The task was to set the share of Ag replaced by Li so that AgBr (rock salt) had a Debye temperature of 221.51 K, within 7.00 K. Calculations with PBEsol in Quantum ESPRESSO answered it. Runs were possible only at 0, 25, 75 and 100 %.

We started at 100 %. The result was 278.65 K. The first run had used the setting at one end of the range. Its result was too high. Only settings on one side were left. The next was 25 %. It gave 167.43 K.

A linear estimate put the target at about 61 %. The next run used 75 %, the nearest setting. Result: 225.21 K. That met the tolerance. The search was over after three runs.